# Picking one of the point defects in crystals that contain boron to match a substitution energy

The aim is to find, among 16 point defects in crystals that contain boron, one with a substitution energy of -0.9 eV (tolerance 0.1 eV). Each candidate is calculated in turn with PET-OMat-S in UPET 0.3.1. Each candidate already has a calculated change in volume per atom from earlier work. These are the values:

```
candidate  crystal structure                                                              defect  change in volume (%)
Mn2AlB2                 Cmmm                                          Co-doped, cell of 25 atoms                  0.20
InAg2BSe4                I-4                                          Ti-doped, cell of 32 atoms                 -1.39
GaBP2                    R3m  Zn-doped, +1% biaxial strain in the (0001) plane, cell of 28 atoms                  0.19
FeNiB2                  Amm2                                          Ga-doped, cell of 24 atoms                  2.73
Ta2VB6                  R-3m                                          Mo-doped, cell of 36 atoms                  0.80
Re2B                  I4/mcm                                          Fe-doped, cell of 24 atoms                 -1.34
Mo5SiB2               I4/mcm                                          Ga-doped, cell of 32 atoms                  0.61
InBSb2                 P-4m2                                          Sn-doped, cell of 32 atoms                  0.44
LaB6                   Pm-3m                                           N-doped, cell of 28 atoms                 -1.23
B3AsP2                  Imm2                                          Te-doped, cell of 30 atoms                  1.79
CuBC4N4                P-43m                                          Cd-doped, cell of 40 atoms                  4.07
NaPt3B                P6/mmm                                          Pd-doped, cell of 30 atoms                  0.01
SrB4S7                Pmn2_1                                           K-doped, cell of 48 atoms                  0.94
YCo4B                 P6/mmm                                          La-doped, cell of 36 atoms                  1.05
MgHfB4                  Pmmm                                          Li-doped, cell of 24 atoms                 -0.88
InBP2                    R3m                                          Zn-doped, cell of 28 atoms                 -2.87
```

Previous results for point defects in crystals that contain boron say that a larger change in volume per atom mostly means a higher substitution energy, at least within this group. The search relies on that.

1. First candidate: Li-doped MgHfB4, with a substitution energy of 0.3 eV.
2. Since the value is too high, a smaller change in volume per atom is needed. Zn-doped InBP2, with -2.87 %, gives -0.9 eV.

That is close enough to -0.9 eV to be within the tolerance, so this crystal is the one sought.